Calculations with PBE in VASP are used to determine the strain along [111] under uniaxial stress at which the transverse strain of TaAg3 (Cu3Au type) equals -0.5 %, within a tolerance of 0.1 %. Calculations can be carried out only at the following settings: -3, -1.5, +1.5 and +3 %.

Starting at -3 %, the value comes out as 1.1 %. It is known that a crystal that is stretched in one direction usually shrinks across it. With the present value too high, the search therefore continues with +1.5 %, and the result is -0.5 %. This result lies within the tolerance of the target, and the search ends here.